For Ba4PdO6 (R-3c), we search for the biaxial strain in the (10-10) plane that brings the volume per atom to 18.314 Å³, accepting any result within 0.030 Å³. All runs use PBE in VASP. Runs are available at 0, +0.8, +1.6 and +2.4 % and at no other settings.

At 0 %, the starting point, the calculation yields 17.771 Å³. The value obtained so far is too low. Since stretching a crystal usually gives it more volume, the next run uses +1.6 %, which gives 18.114 Å³.

From the last two results, a linear estimate places the target at roughly +2.53 %. The run at +2.4 %, the nearest available setting, yields 18.295 Å³. This is within the tolerance, so the search is complete.